Target volume per atom: 25.215 Å³, within 0.600 Å³. Candidates: 10 crystals of space group I-4. Calculated one by one, PBEsol, VASP 6.6.1.

Each candidate's mean atomic mass is already available. Here it is.

| candidate | mean atomic mass (u) |
|---|---|
| YAlAg2H8 | 28.31 |
| SrCaHfIrO6 | 59.44 |
| ZnCu2GeTe4 | 96.94 |
| CdAg2SiSe4 | 84.01 |
| MgHg4S5 | 98.70 |
| MgCu4S5 | 43.88 |
| ZrHfTiSiSe8 | 81.45 |
| GaInCdSiAs4 | 78.09 |
| BaSrHfSnO6 | 61.81 |
| In2CdSe4 | 93.99 |

For crystals of space group I-4, a higher mean atomic mass mostly goes with a larger volume per atom. That is from earlier results. We use it to pick the next candidate.

Began with SrCaHfIrO6, which gives 12.444 Å³. This is below the target, so a crystal with a higher mean atomic mass is next: ZnCu2GeTe4, with 96.94 u. It gives 26.622 Å³. Linear estimate for mean atomic mass: 93.22 u. In2CdSe4 is closest among those left, with 93.99 u. Value 28.219 Å³. In2CdSe4 breaks the trend. Cannot rely on mean atomic mass alone. Search goes on. Over target, so lower mean atomic mass next. Candidate CdAg2SiSe4, mean atomic mass 84.01 u. Result: 25.034 Å³. This crystal is the one we wanted. Search done after four runs.